Target lattice parameter c for TaCr2 (P6_3/mmc) through adjustment of the pressure

Using PBEsol in the unnamed code, we look for the pressure at which the lattice parameter c of TaCr2 (P6_3/mmc) equals 7.92 Å to within 0.01 Å. Keep in mind that calculations can be run only at 0, 5, 10, 15 and 20 GPa, so the answer has to be one of these settings.

A first run at 0 GPa yields 7.96 Å. The result so far is too high, and pressure usually shortens the lattice parameters. On that basis the search continues with 10 GPa, which returns 7.87 Å.

Drawing a straight line through the last two results, we expect the target at about 4.4 GPa. The nearest setting we can use is 5 GPa, and it gives 7.92 Å. The run at 5 GPa, with 7.92 Å, is within tolerance, so 5 GPa is the answer. In total we needed three runs.